## Finding the share of Te replaced by Se that gives WSnTe4 (Imma) a chosen formation energy

Using PBEsol in GPAW, we look for the share of Te replaced by Se that gives WSnTe4 (Imma) a formation energy of −0.3107 eV/atom, within 0.0200 eV/atom. For this question the available settings are 0, 25, 50, 75 and 100 %, and the answer must be drawn from among them.

At 50 %, the starting point, the result is −0.1450 eV/atom.

Too high, then. To learn which way the value moves, a second run is made at 100 %, yielding −0.3032 eV/atom.

That is within the tolerance, and the search stops here.